## The pressure at which CaF2 (fluorite) reaches a target band gap

At which pressure does the band gap of CaF2 (fluorite) reach 7.60 eV, within 0.02 eV? PBE+D3(BJ) calculations in ABINIT answer this. We take the crystal structures from an earlier relaxation with PBEsol. Runs are possible at 0, 2, 4 and 8 GPa, and at no other setting.

We start at 0 GPa and obtain 7.46 eV. Since the first run sits at the end of the range and falls short, the next step goes the only way left. We try 4 GPa and obtain 7.72 eV.

The last two runs, joined by a straight line, reach the target near 2.2 GPa. The run at 2 GPa, the nearest setting, returns 7.60 eV. The result meets the target 7.60 eV within the tolerance, and we stop here after three runs.